The task is to find, among 12 crystals that contain thallium, a crystal with a maximum zone-centre phonon frequency without LO shift of 66.05 cm⁻¹, within 10.00 cm⁻¹. Each candidate is calculated in turn with PET-OMat-S in UPET.

The table below lists the mean nearest-neighbour distance for every candidate, taken from earlier calculations.

| candidate | structure | mean nearest-neighbour distance (Å) |
|---|---|---|
| TlGeI3 | cubic perovskite | 3.21 |
| La3Sc3Tl2C2 | P-4m2 | 2.60 |
| Rb2AlTlCl6 | P4/mmm | 2.77 |
| CaScTlN2 | R3m | 2.28 |
| InTlAsCl | Fmmm | 2.85 |
| CaTlF3 | cubic perovskite | 2.44 |
| MnTlNi2 | Heusler | 2.65 |
| GaIn2TlSb4 | Pm | 2.80 |
| ScTl3C3 | P6_3/mmc | 2.36 |
| AlInTlAs3 | Cm | 2.56 |
| InTlCo2Cu2 | P-6m2 | 2.55 |
| Mn2GaTlCo4 | R-3m | 2.44 |

Among crystals that contain thallium, a larger mean nearest-neighbour distance has mostly gone with a lower maximum zone-centre phonon frequency without LO shift in earlier results, which helps us decide what to try. Our first calculation is for CaScTlN2, and it gives a maximum zone-centre phonon frequency without LO shift of 532.81 cm⁻¹. That is too high, so the next candidate should have a larger mean nearest-neighbour distance: InTlAsCl, with 2.85 Å. It gives 212.67 cm⁻¹. A straight line through the last two results puts the target at a mean nearest-neighbour distance of about 3.11 Å. Of the crystals left, TlGeI3 comes nearest, at 3.21 Å, and gives 59.40 cm⁻¹. That matches the target of 66.05 cm⁻¹, so this is the crystal we were looking for, found after three runs.